For ZrSiGe (C2/c), the strain along [001] under uniaxial stress giving a density of 6.155 g/cm³, within 0.005 g/cm³, was sought. The runs used PET-OMat-S in UPET 0.3.1. Runs were available for -3.6, -2.4, -1.2 and 0 %, and only for these.

At 0 %, the starting point, the result was 6.053 g/cm³. The result up to this point was too low, and stretching a crystal usually lowers its density. The search accordingly moved to -2.4 %, where the value was 6.121 g/cm³. A linear estimate from the last two runs put the target at about -3.6 %. The run was made at -3.6 %, the closest setting available, and gave 6.156 g/cm³. This was within the tolerance, and the search ended after three runs.

Every run mentioned above appears in the table that follows, ordered as it was carried out.

| strain (%) | density (g/cm³) |
|---|---|
| 0 | 6.053 |
| -2.4 | 6.121 |
| -3.6 | 6.156 |